The task is to identify which of 15 crystals of space group I-42d has a band gap of 1.277 eV within 0.200 eV. Candidates are calculated one after another with r2SCAN+D3(BJ), using GPAW 26.7.0. Structural relaxation was carried out with r2SCAN before the calculations reported here. For all candidates, the mean atomic mass is available beforehand. The values are listed below.

| candidate | mean atomic mass (u) |
|---|---|
| AlAuS2 | 72.0 |
| CdSiAs2 | 72.6 |
| GeO2 | 34.9 |
| AlAgS2 | 49.7 |
| BeGeN2 | 27.4 |
| NaAlS2 | 28.5 |
| AlCuSe2 | 62.1 |
| GaCuSe2 | 72.8 |
| InAgSe2 | 95.2 |
| CuInS2 | 60.6 |
| AlAuSe2 | 95.5 |
| MgSiAs2 | 50.6 |
| MgGeN2 | 31.2 |
| CO2 | 14.7 |
| TlCuSe2 | 106.5 |

Among crystals of space group I-42d, earlier results indicate that the band gap is mostly smaller where the mean atomic mass is higher. This trend was used in selecting candidates.

The calculation for CO2, chosen as the first candidate, gives 8.535 eV. Since the value is too high, the search moves to a higher mean atomic mass. For TlCuSe2, with 106.5 u, 0.000 eV is obtained. Assuming a linear relation between the last two points, the target corresponds to a mean atomic mass of roughly 92.8 u. Among the candidates left, InAgSe2 is closest at 95.2 u, and it yields 0.362 eV. From a linear estimate, a mean atomic mass of about 66.6 u is expected to give the target. The calculation is therefore performed for AlCuSe2 (62.1 u), the closest remaining candidate, giving 1.501 eV. A linear estimate from the two most recent results points to a mean atomic mass of about 68.6 u. The nearest remaining candidate is AlAuS2, with 72.0 u, for which 1.293 eV is obtained. For AlAuS2, the calculated 1.293 eV meets the target of 1.277 eV, so no further candidates are calculated.